Finding the pressure that gives NiB (Cmcm) a wanted density

The task: find the pressure at which NiB (Cmcm) has a density of 7.585 g/cm³, to within 0.010 g/cm³. Each run is a PBEsol calculation in VASP. Keep in mind that runs can be done at 0, 3, 6, 9 and 12 GPa and nowhere in between.

Start with 6 GPa: the result is 7.508 g/cm³. So far the result is too low. We know that pressure raises the density, so we move to 9 GPa and get 7.580 g/cm³. That is close enough to 7.585 g/cm³, so we stop.